The task is to find the biaxial strain in the (001) plane at which the in-plane stress of TiCrCN (Cm) reaches -5.648 GPa, within 1.000 GPa. This is answered by calculations with MACE-MPA-0 in MACE. Only the settings -2.4, -1.2, +1.2 and +2.4 % are available for the runs.

A first run is made at -2.4 %. It gives -10.885 GPa.

The result so far is too low, and since more stretching needs more tensile stress, the setting +1.2 % is the appropriate next step. It gives 4.578 GPa.

A straight line through the last two runs reaches the target at about -1.2 %. The nearest available setting is -1.2 %, which gives -5.002 GPa.

The target is thus met within the tolerance, and the search concludes after three runs.

For reference, all runs are collected in the following table in the sequence in which they were made.

| strain (%) | in-plane stress (GPa) |
|---|---|
| -2.4 | -10.885 |
| 1.2 | 4.578 |
| -1.2 | -5.002 |